The aim here is a density of 5.95 g/cm³ for Mg2ZnCdO4 (R-3m), accurate to 0.03 g/cm³, and the setting to vary is the pressure. All runs use PET-OMat-S in UPET. The calculations are limited to a fixed set of settings, namely 0, 5, 10 and 15 GPa, and no values in between are available.

The first calculation is done at 0 GPa. It gives 5.60 g/cm³. The value so far is too low. Since pressure raises the density, the next setting should lie on the side this indicates, and so we take 10 GPa, which gives 5.95 g/cm³. This is within the tolerance, and the search is complete after two runs.